## Finding the share of Co replaced by Pt that gives CoSi (CsCl type) the wanted maximum atomic spin moment

Using VASP with PBEsol, I searched for the share of Co replaced by Pt at which the maximum atomic spin moment of CoSi (CsCl type) comes to 0.28 μB, within 0.01 μB. The runs are limited to the following settings: 0, 6.25, 12.5 and 25 %.

At 6.25 % the result is 0.46 μB. Above target. To see which way to go, the next run is at 25 %, with 0.28 μB. Good enough. The search ends here, after two runs in total.